What biaxial strain in the (001) plane brings the density of BaTiO3 (cubic perovskite) to 5.77 g/cm³, within 0.01 g/cm³? This was settled by calculations with MACE-MPA-0, using MACE 0.3.16. The answer has to be looked for among 0, +1, +2 and +3 %, since runs are possible at these settings only.

At 0 %, the first run gave 5.91 g/cm³. The run so far gave a value that is too high, and stretching a crystal usually lowers its density. This points towards +1 %, which was run next and gave 5.84 g/cm³. By a linear estimate through the last two runs, about +2.0 % would be needed. At +2 %, the nearest setting available, 5.77 g/cm³ was obtained. The target of 5.77 g/cm³ is met within the tolerance, so no further runs were needed.